The task is to find which of 9 crystals of space group Pmn2_1 has a band gap of 1.276 eV, give or take 0.080 eV. Each candidate is calculated in turn with PBEsol+D3(BJ), using GPAW. The crystal structures used here had been relaxed beforehand with a different method, PBEsol. The mean atomic mass of every candidate is already known and is listed in the table below.

| candidate | mean atomic mass (u) |
|---|---|
| SnSiO4 | 35.13 |
| RbNaLi2O2 | 25.72 |
| SrCaH4 | 21.96 |
| MgCdSe2 | 73.66 |
| CaPbH4 | 41.88 |
| Al2AsP | 39.96 |
| GaIn2Sb2As | 102.97 |
| HgSO4 | 49.44 |
| BaCaH4 | 30.24 |

For crystals of space group Pmn2_1, earlier results suggest a useful rule: where the mean atomic mass is higher, the band gap is mostly smaller. This helps decide which candidate to try. The calculation for HgSO4, the first candidate, gives 1.603 eV. This is too high, so the next candidate should have a higher mean atomic mass: MgCdSe2, with 73.66 u. It gives 1.293 eV. This is close enough to the target of 1.276 eV, so this crystal is the one the search was looking for, found after two runs.